### Finding the thickness of a film with (110) faces at which MgCdSe2 (I-42d) attains a chosen electron affinity

Using PBE+D3(BJ) in SIESTA, I searched for the thickness of a film with (110) faces at which the calculated electron affinity of MgCdSe2 (I-42d) equals 3.85 eV to within 0.01 eV. I took the crystal structures from earlier relaxations performed with PBEsol. Calculations can be carried out only at the following settings: 4.2, 6.4, 8.5 and 10.6 Å.

The initial calculation at 4.2 Å resulted in 3.39 eV.

My first run, at an end of the range of settings, fell short of the target. With every remaining setting on one side of it, I continued with 6.4 Å and obtained 3.58 eV.

This step went the right way but fell short, so the next run used 10.6 Å. It gave 3.85 eV.

This lies within the tolerance around the target of 3.85 eV, so I ended the search after three runs.